For a set of 9 crystals of four elements, a candidate with a minimum direct gap of 4.55 eV, within 0.10 eV, was sought. The calculations were performed with VASP and G0W0@PBE, one candidate at a time. Prior to these calculations, all structures were relaxed at the PBEsol level. For each candidate, the mean atomic mass is already known and is given in the table below.

| candidate | structure | mean atomic mass (u) |
|---|---|---|
| NaLiCu2Se2 | P4mm | 52.5 |
| Al2GaSbP2 | Imm2 | 51.2 |
| HfZn2GeO6 | R3 | 47.8 |
| MgPbSeS | P-6m2 | 85.6 |
| AlGaB2N4 | Amm2 | 21.8 |
| YAl2InO6 | P-3m1 | 35.4 |
| Sr2BIN2 | R-3m | 56.8 |
| BaTi2SnO6 | P4/mmm | 44.8 |
| Li2TaNbO6 | I4mm | 38.4 |

Earlier results for crystals of four elements show that those with a higher mean atomic mass mostly have a smaller minimum direct gap. This trend was used to guide the choice of candidates. For Al2GaSbP2, the first candidate, the minimum direct gap was calculated as 1.48 eV. Since the value fell short of the target, AlGaB2N4, with a lower mean atomic mass of 21.8 u, was calculated next, yielding 4.53 eV. Since this result lies within the tolerance, the search was concluded with this crystal.